## Search over pressure for a target density of WPb3O6 (Fm-3m)

The task is to find the pressure at which the density of WPb3O6 (Fm-3m) reaches 10.17 g/cm³, within 0.02 g/cm³. This is determined by calculations with LDA in SIESTA 5.4.2. Only the settings 0, 1.5, 3 and 6 GPa can be run.

The search starts at 3 GPa, with a result of 9.97 g/cm³. The current result is too low. Since pressure raises the density, the next run uses 6 GPa, on the side this indicates. It gives 10.17 g/cm³. This meets the target of 10.17 g/cm³ within the tolerance, and the search stops here.